Which biaxial strain in the (0001) plane gives SiSn (R3m) the wanted density

The target is a density of 4.74 g/cm³ for SiSn (R3m), with a tolerance of 0.01 g/cm³. The setting varied is biaxial strain in the (0001) plane. Each run is a PBEsol calculation in VASP. Runs are available only at -3, -2, -1 and 0 %.

Starting at 0 % gives a value of 4.53 g/cm³. The last result was too low. The choice of the next setting follows from the fact that stretching a crystal usually lowers its density. That setting is -1 %. It yields 4.60 g/cm³. A linear estimate from the last two runs puts the target near -3.0 %. The run is made at -3 %, the closest available setting. The result is 4.74 g/cm³. This lies close enough to the target of 4.74 g/cm³. The search stops after three runs.